Using PET-OMAD-S in UPET 0.3.1, we search for the pressure that gives ZrGeO4 (I4_1/a) an elastic constant C12 of 207 GPa, within a tolerance of 3 GPa. Keep in mind that the runs are limited to 0, 5, 10 and 15 GPa.

Our first calculation is at 0 GPa, and it gives 171 GPa.

We started at the edge of the range and landed too low. From here the search can only go one way, so we try 10 GPa. This gives 207 GPa. This is within the tolerance, and no further runs are needed.